# Pressure required for a target volume per atom of FeNi5 (P-3m1)

The pressure is sought at which FeNi5 (P-3m1) has a volume per atom of 10.792 Å³ within 0.020 Å³. Each run is a PBE calculation in VASP. Settings other than 0, 2, 4, 6 and 8 GPa are not available.

At 0 GPa, the first result is 11.017 Å³. Because pressure lowers the volume per atom, a value that is too high calls for a move to 4 GPa. That setting gives 10.802 Å³. The target 10.792 Å³ is met within the tolerance, which ends the search after two runs.